# Finding the share of Si replaced by B at which Si7GeSn2 (Cm) attains a target lattice parameter b

The question here is at which share of Si replaced by B the lattice parameter b of Si7GeSn2 (Cm) reaches 4.050 Å, within 0.010 Å. I answered it with PBE calculations in Quantum ESPRESSO. I could run the calculations only at the following settings: 0, 3.57, 7.14 and 14.29 %.

At 3.57 %, the first calculation yielded 3.986 Å.

Too low a value and no indication of direction led to a second run, at 0 %, which yielded 4.043 Å. Since this value lies within the tolerance, no further runs were needed, and the search took two runs in total.